**Finding the share of In replaced by Al at which YSc2In2N5 (C2/m) has the density we want**

Take YSc2In2N5 (C2/m). We change its share of In replaced by Al until the density is 5.5 g/cm³, within 0.1 g/cm³. The calculations are r2SCAN, done in VASP 6.6.1. There are runs at 0, 25, 50, 75 and 100 %. Those are the only settings we can use.

At 25 %, the first run gives 5.9 g/cm³. The result is too high. We need a second point to see the trend. At 75 % we get 5.1 g/cm³. A linear estimate from the last two points puts the target near 50 %. We run at 50 %, the closest available setting. That gives 5.5 g/cm³. That result falls inside the tolerance. The search ends here, with three runs in total.